Among 12 crystals that contain copper, we look for a bulk modulus of 169 GPa within 4 GPa, calculating one candidate after another with PET-OMat-S in UPET. Below is the formation energy of each candidate, as obtained in earlier calculations.

| candidate | formation energy (eV/atom) |
|---|---|
| Fe3CoCuPd (Amm2) | 0.0411 |
| InTlCu2Se4 (I-4) | -0.3345 |
| AlCuRu2 (Heusler) | -0.0701 |
| Co2Cu2N (P4/mmm) | 0.3585 |
| NiCu2Sn (Pmmn) | -0.0601 |
| Cu3Ru (R-3m) | 0.1553 |
| GaCu6Sn (P-6m2) | -0.0333 |
| Al3Cu (Cu3Au type) | -0.0271 |
| InCu2Ag (P-3m1) | 0.2039 |
| In8CoCuPd2 (P422) | -0.1692 |
| CdCu3S4 (P3m1) | -0.2408 |
| InCoCu2 (P4mm) | 0.1590 |

The choice is guided by earlier results for crystals that contain copper: where the formation energy is higher, the bulk modulus is mostly higher as well.

We begin with Al3Cu, which gives 106 GPa. To raise the value, the next candidate has a higher formation energy. This is InCu2Ag at 0.2039 eV/atom, giving 83 GPa. Against the rule of thumb, InCu2Ag took the value further from the target. The formation energy alone does not decide the outcome, and we go on. Since the value is below the target, we turn to Co2Cu2N, with a higher formation energy of 0.3585 eV/atom. It returns 171 GPa. This is within the tolerance, so this crystal is the one sought.